This memo describes a search among 16 crystals that contain lanthanum for one with an elastic constant C12 of 114 GPa, within 4 GPa. Candidates are calculated one by one with PET-OMat-S in UPET 0.3.1.

The table below lists the mean nearest-neighbour distance of each candidate, as known from earlier calculations.

| candidate | structure | mean nearest-neighbour distance (Å) |
|---|---|---|
| La2FeCoSi2 | P-4m2 | 2.5673 |
| LaHfTaO6 | P312 | 2.0687 |
| La2BiSb | R-3m | 3.2914 |
| LaAl2BiO6 | P4/mmm | 2.0539 |
| LaNi2SiSn | I4mm | 2.5316 |
| La2TiGaO6 | P4/mmm | 2.1248 |
| La2ZnAu | P4/mmm | 3.2599 |
| LaGaNi2Si | I4mm | 2.5057 |
| KLaCl4 | R-3m | 2.9271 |
| LaZn | CsCl type | 3.2557 |
| La2VAlO6 | P4/mmm | 2.0727 |
| LaTaP2Cl2 | R-3m | 2.6128 |
| LaYGa4Rh6 | P6/mmm | 2.6335 |
| LaPd2Ge3 | P6/mmm | 2.7844 |
| LaInGe | P-6m2 | 2.9258 |
| La4TiAs4C | P-6m2 | 2.5099 |

Previous results for crystals that contain lanthanum suggest that a larger mean nearest-neighbour distance is mostly accompanied by a lower elastic constant C12. The next candidate is chosen on this basis.

1. Starting with LaPd2Ge3, the calculation yields an elastic constant C12 of 85 GPa.
2. The result lies below the target, so LaGaNi2Si is taken next because of its smaller mean nearest-neighbour distance of 2.5057 Å. It gives 59 GPa.
3. The result for LaGaNi2Si moved away from the target, contrary to the rule of thumb. This indicates that the mean nearest-neighbour distance is not the sole factor. The search continues. To raise the result, the next crystal has a smaller mean nearest-neighbour distance: LaAl2BiO6, at 2.0539 Å. Its calculation gives 128 GPa.
4. Drawing a straight line through the two most recent results gives a mean nearest-neighbour distance of roughly 2.1456 Å. Among those left, La2TiGaO6 (2.1248 Å) is nearest and yields 107 GPa.
5. Since the result falls short of the target, the next candidate should have a smaller mean nearest-neighbour distance. This is LaHfTaO6 (2.0687 Å), which gives 130 GPa.
6. With the result too high, a candidate with a larger mean nearest-neighbour distance is selected, namely La2VAlO6 at 2.0727 Å. It yields 116 GPa.

This crystal matches the target of 114 GPa within the tolerance. The search ends after six runs.